The biaxial strain in the (0001) plane at which the effective hole mass of AlGa3O6 (R3) reaches 1.606 mₑ, within 0.005 mₑ, is sought by calculations with PBEsol in VASP 6.6.1. Calculations are available for 0, +1, +2 and +3 % only.

The search is started at 0 %, which gives 1.448 mₑ.

A value that is too low was obtained in the first run, which used the extreme setting. Only one side is therefore left, and +2 % is run next, giving 1.605 mₑ. The target is thus met within the tolerance after two runs.